Locating a target band gap within crystals of space group P-42m

Among 14 crystals of space group P-42m, a crystal with a band gap of 1.0 eV (tolerance 0.1 eV) is sought. Each candidate is calculated separately with r2SCAN in the unnamed code. Earlier calculations give the following values of formation energy for the candidates.

```
candidate   formation energy (eV/atom)
LiInO                          -1.0276
Al2Ga5InN8                     -0.7910
Mg2ZnAs2P4                     -0.0736
Zn2CdSb2P4                      0.1743
Sc2HgS4                        -1.4159
Al2HgS4                        -0.9874
YAl2InN4                       -1.1004
HfGe3O8                        -2.1075
LiTaCu2Se4                     -0.7936
Al2CdTe4                       -0.5684
NaInO                          -0.8006
MgCd5As4                       -0.1101
Al4SbAs2P                      -0.5269
ScAlGa2N4                      -1.1181
```

In earlier results for crystals of space group P-42m, crystals with a higher formation energy mostly had a smaller band gap, and this is used to direct the search.

Candidate 1: Al2HgS4. Calculated band gap: 2.0 eV. The value is too high. Al4SbAs2P, with its higher formation energy of -0.5269 eV/atom, is calculated next and yields 1.0 eV. The value lies within the tolerance around the target of 1.0 eV, so this crystal is the one sought.